### Screening films that contain aluminium for a chosen value of band gap

Among 16 films that contain aluminium, I searched for one with a band gap of 2.559 eV, to within 0.100 eV, calculating candidates one by one with PBEsol in Quantum ESPRESSO.

From earlier calculations I already have the mean nearest-neighbour distance for every candidate, listed below.

```
candidate	crystal structure	film	mean nearest-neighbour distance (Å)
ScAlN2(001)	I4_1/amd	8.4 Å	2.046
AlP(110)	zinc blende	11.6 Å	2.342
AlN(10-10)	wurtzite	5.4 Å	1.796
La2ScAlO6(11-20)	R-3	8.3 Å	1.997
AlInO3(11-20)	R3c	10.3 Å	1.912
AlBN2(010)	Cm	8.2 Å	1.566
ScAlInN3(010)	Imm2	4.5 Å	2.112
Al6Ni5Pd(001)	C2/m	6.1 Å	2.457
BaAl2In2(010)	Imm2	7.1 Å	2.920
AlIn2As3(11-20)	P3m1	6.3 Å	2.537
Al2Ni(001)	–	12 Å, Ni at the surface	2.533
TiAlRu2(110)	Heusler	6.4 Å	2.533
AlIn3N4(11-20)	P3m1	5.1 Å	1.994
AlGaInN3(100)	P2_1	4.9 Å	1.907
CaLaAlO4(100)	I4mm	3.7 Å	2.027
CrAl2FeGe2(001)	P-4m2	5.7 Å	2.562
```

For films that contain aluminium, earlier results suggest that the band gap is mostly smaller when the mean nearest-neighbour distance is larger. I pick the next candidate with this in mind. I start with BaAl2In2(010), which gives 0.000 eV. The result is too low. Next is ScAlInN3(010), whose mean nearest-neighbour distance is smaller at 2.112 Å, and it gives 1.349 eV. The value falls short, so the next candidate is AlN(10-10), with the smaller mean nearest-neighbour distance of 1.796 Å. I get 2.577 eV. So this is the one, found after three runs.